We search for the biaxial strain in the (100) plane that brings the minimum direct gap of Sc3Al2GaN6 (Amm2) to 2.301 eV, within 0.030 eV, using r2SCAN calculations in VASP 6.6.1. Calculations are available only at -2.4, -1.2, 0, +1.2 and +2.4 %.

At 0 %, the first run yields 2.152 eV. The result falls short of the target, but one run cannot show the direction. A second run, at -2.4 %, yields 2.461 eV.

By linear estimate from the last two runs, the target lies at about -1.2 %. The run at -1.2 %, the nearest setting available, gives 2.309 eV. With the target of 2.301 eV met within tolerance, no further run is needed. The search took three runs.